The question here concerns Cd2SeS (P-6m2): for what biaxial strain in the (0001) plane is its mean nearest-neighbour distance equal to 2.775 Å, within 0.002 Å? I address it with r2SCAN, as implemented in VASP. Calculations are available only at the following settings: -1.2, 0, +1.2 and +2.4 %.

I started the search at 0 %, where the value comes out as 2.788 Å.
It is known that stretching a crystal usually moves its atoms apart. With the current value too high, this points me towards -1.2 %, where the result is 2.774 Å.
This meets the target of 2.775 Å within the tolerance, which concludes the search.
Interpolation between the calculated points places exactly 2.775 Å at approximately -1.11 %.